Which crystal, of 12 films with (11-20) faces that contain antimony, reaches an electron affinity of 3.13 eV, within 0.05 eV? Candidates are calculated singly with PBEsol in Quantum ESPRESSO.

From earlier calculations, the mean nearest-neighbour distance is known for every candidate:

| candidate | crystal structure | film | mean nearest-neighbour distance (Å) |
|---|---|---|---|
| GaInSb2(11-20) | P3m1 | 4.5 Å | 2.6471 |
| B5Sb2AsP2(11-20) | R3m | 3.4 Å | 1.9491 |
| VGe2Sb(11-20) | R3m | 3.6 Å | 2.4093 |
| CaSb2O6(11-20) | P-31m | 5.3 Å | 1.9628 |
| SrCuSb(11-20) | P6_3/mmc | 6.7 Å | 2.7346 |
| GaInSbN(11-20) | P3m1 | 7.7 Å | 2.1329 |
| GaIn4SbAs4(11-20) | R3m | 8.6 Å | 2.5878 |
| KSbO3(11-20) | R-3 | 10.8 Å | 2.1003 |
| KHgSb(11-20) | P6_3/mmc | 4.8 Å | 2.8983 |
| Na6BiSb(11-20) | P-6m2 | 10.7 Å | 3.0835 |
| CaZrNi2Sb2(11-20) | R3m | 4.3 Å | 2.4818 |
| GaInSbAs(11-20) | R3m | 8.6 Å | 2.5381 |

The choice is guided by earlier results for films with (11-20) faces that contain antimony: where the mean nearest-neighbour distance is larger, the electron affinity is mostly smaller. First: CaSb2O6(11-20). Result: 5.42 eV. That is too high, so the next candidate has a larger mean nearest-neighbour distance: Na6BiSb(11-20), at 3.0835 Å. It gives 3.16 eV. This crystal meets the target of 3.13 eV, and the search ends after two runs.